Among 10 crystals of space group R-3m, we look for a volume per atom of 18.46 Å³ within 0.80 Å³, computing each candidate with PBE in VASP 6.6.1.

Each candidate comes with a known mean atomic mass, as listed here:

| candidate | mean atomic mass (u) |
|---|---|
| BaHgO2 | 92.48 |
| Ba2TeO | 104.56 |
| Hf2Nb2MoC5 | 69.88 |
| YSc2Al2N5 | 30.28 |
| EuZnTe2 | 118.13 |
| RbBiS2 | 89.64 |
| Si3Pb3N8 | 58.42 |
| Hf3V2N5 | 70.74 |
| LuCo3Pt2Sb | 123.38 |
| SmFe2Ni | 80.19 |

The choice follows a trend seen in earlier results for crystals of space group R-3m. Those with a higher mean atomic mass mostly also have a larger volume per atom. The first candidate is Hf3V2N5, and its volume per atom comes out as 10.59 Å³. To raise the result, we pick Ba2TeO, whose mean atomic mass is higher at 104.56 u. The calculation gives 31.74 Å³. The last two results define a line that meets the target at a mean atomic mass of roughly 83.32 u. We choose SmFe2Ni, with 80.19 u, and get 15.52 Å³. A linear estimate from the last two results places the target near a mean atomic mass of 84.61 u. We take RbBiS2, the closest remaining candidate at 89.64 u, and obtain 29.45 Å³. After four runs, we stop the search. Judging from the results and the rule that guides the search, the wanted crystal has a mean atomic mass between 80.19 u and 89.64 u. No remaining candidate has a mean atomic mass in this interval. Of the computed crystals, SmFe2Ni comes closest, with 15.52 Å³.